Target: an elastic constant C33 of 414.34 GPa, within 20.00 GPa. Candidates: 17 crystals of space group P3m1. Each is calculated with PET-OMAD-S in UPET, one at a time. Earlier calculations give the volume per atom for each candidate. These values are listed below.

```
candidate    volume per atom (Å³)
InB2Sb3                    22.241
GaIn2As3                   26.434
ScAlB2N4                    8.973
HfTiNb2C2N2                10.701
GaBAs2                     17.897
Mg3Sn3SeS5                 21.017
AlGa5PN5                   12.402
Al3Ga5As5N3                17.979
Ta4VWC6                    10.472
CaGeBH                     12.874
MoGeC2                     12.283
AlGa5In2P8                 21.452
BeCd3TeSe3                 26.598
Ga2In4Sb5As                31.480
ZrHf2C2N                   12.112
Be5CdSe6                   18.533
Zn4Te2SeS                  24.327
```

The choice is guided by earlier results for crystals of space group P3m1. In these, the elastic constant C33 is mostly lower where the volume per atom is larger.

Mg3Sn3SeS5 is calculated first. The elastic constant C33 is 112.74 GPa. The result falls short of the target. We move to ScAlB2N4, with a smaller volume per atom of 8.973 Å³, and get 506.45 GPa. A linear estimate from the last two results gives a volume per atom of about 11.791 Å³. The closest remaining candidate is ZrHf2C2N (12.112 Å³), which gives 416.16 GPa. This meets the target of 414.34 GPa. The search ends here.